Screening crystals of space group R-3c by minimum direct gap

Among 9 crystals of space group R-3c, I looked for one with a minimum direct gap of 6.52 eV, within 0.10 eV, calculating one at a time with G0W0@PBE in VASP. Before these calculations, I relaxed the structures with PBEsol.

Each candidate's mean atomic mass was known in advance:

| candidate | mean atomic mass (u) |
|---|---|
| InBO3 | 34.7 |
| Sc2O3 | 27.6 |
| Ga2O3 | 37.5 |
| AlH3 | 7.5 |
| LiNbO3 | 29.6 |
| ZnCO3 | 25.1 |
| AlInO3 | 38.0 |
| GaBO3 | 25.7 |
| AlBO3 | 17.2 |

Earlier results for crystals of space group R-3c show that those with a higher mean atomic mass mostly have a smaller minimum direct gap, so I used that to guide the choice. InBO3 came first and gave 5.29 eV. Since the result was too low, I moved to a crystal with a lower mean atomic mass, Sc2O3 (27.6 u), and got 6.55 eV. That matches the target of 6.52 eV, so the search among the crystals ended here after two runs.